For Mo4Te5S3 (Pm) we set out to find the biaxial strain in the (001) plane at which its band gap reaches 0.283 eV, within 0.010 eV, by calculation with PBE+D3(BJ) in VASP. Only the settings -1.5, 0, +1.5 and +3 % were available for runs, and no values between them have been computed.

We began at 0 % and obtained 0.566 eV. That was higher than wanted, but one run could not show which way to go, so we probed at +3 % as well and found 0.287 eV. The result matches the target of 0.283 eV within the tolerance, and with two runs made the search was finished.